### Finding the biaxial strain in the (110) plane that gives FeCo (CsCl type) the wanted mean nearest-neighbour distance

At which biaxial strain in the (110) plane does the mean nearest-neighbour distance of FeCo (CsCl type) come to 2.382 Å, within 0.001 Å? Calculations with LDA in the unnamed code answer this. Runs are possible at 0, +1.5, +3 and +4.5 % and at no other setting.

A first run at 0 % gives 2.394 Å.

The starting setting sat at the edge of what is available, and the value it produced is too high. That leaves only settings on one side. Running +3 % next gives 2.382 Å. That result is close enough to 2.382 Å, and the search stops.